# Search among crystals that contain tungsten for a target maximum zone-centre phonon frequency without LO shift

Among 14 crystals that contain tungsten, which one has a maximum zone-centre phonon frequency without LO shift of 483.17 cm⁻¹, within 7.00 cm⁻¹? MACE-MPA-0+D3(BJ) calculations in MACE are run for one candidate at a time. The mean atomic mass of each candidate is already known:

| candidate | structure | mean atomic mass (u) |
|---|---|---|
| W2MoSe2S4 | Cm | 83.3 |
| W2MoSeS5 | Cm | 78.1 |
| WMoTe4 | P-6m2 | 131.7 |
| W2TeS3 | Imm2 | 98.6 |
| WMoSe4 | Pmmn | 99.3 |
| W2Mo2SeS7 | Cm | 71.9 |
| WMo2Se6 | Cm | 94.4 |
| W2Mo2SeS7 | Pm | 71.9 |
| W3MoSe2S6 | Cm | 83.1 |
| W4MoS10 | Cm | 76.8 |
| W3Se2S4 | Cm | 93.1 |
| WMo3S8 | Pmm2 | 60.7 |
| W2TeSe3 | C2/m | 122.0 |
| WMoTeS3 | Pmn2_1 | 83.9 |

For crystals that contain tungsten, earlier results indicate that the maximum zone-centre phonon frequency without LO shift is mostly lower where the mean atomic mass is higher. The search uses this to decide which candidate to try. The first candidate is W2MoSeS5. Its maximum zone-centre phonon frequency without LO shift is 453.29 cm⁻¹. Too low, so the search moves to a lower mean atomic mass. W2Mo2SeS7 (Cm) has 71.9 u and gives 461.92 cm⁻¹. The result is below the target. WMo3S8 has a lower mean atomic mass (60.7 u) and is tried next. It gives 484.50 cm⁻¹. This is the crystal searched for. The search ends.